We determine the biaxial strain in the (001) plane at which the density of AlIn7N8 (Pm) reaches 6.376 g/cm³ to within 0.008 g/cm³, using PBE calculations performed with VASP. Calculations could be carried out only at -1, -0.5, 0, +0.5 and +1 %.

The search starts at −1 % and returns 6.466 g/cm³.

The current value is too high. As stretching a crystal usually lowers its density, the appropriate next setting is 0 %, for which the calculation returned 6.381 g/cm³. This value lies within the tolerance, and the search therefore ends after two runs.